## Adjusting the uniaxial strain along z to bring Sn (diamond) to a target volume per atom

Sn (diamond): which uniaxial strain along z gives a volume per atom of 35.95 Å³, to within 0.05 Å³? Calculations with r2SCAN in the unnamed code should answer this. The available settings are 0, +0.5, +1, +1.5, +2, +2.5 and +3 %. No runs are possible between or beyond them.

First run at 0 %: 35.39 Å³. +0.5 % next, because the value is too low and stretching a crystal usually gives it more volume. Result: 35.57 Å³. A straight line through the last two runs reaches the target at about +1.56 %. Nearest available setting is +1.5 %, which gives 35.92 Å³. That meets the target of 35.95 Å³ within tolerance. No further runs needed.